At which shear strain between [0001] and [11-20] does the mean nearest-neighbour distance of Bi (R-3m) come to 3.090 Å, within 0.001 Å? This is determined by calculations with PET-OMat-S in UPET. No settings other than 0, +1.5, +3 and +4.5 % can be run.

The first run, at 0 %, gives 3.100 Å.

Setting +3 % was chosen next. The first run, at the end of the available range, had given a value above the target, which leaves only settings on one side. The run with +3 % gives 3.082 Å.

The last two runs, joined by a straight line, point to roughly +1.7 %. Run at +1.5 %: 3.090 Å.

This agrees with the target within tolerance, which ends the search.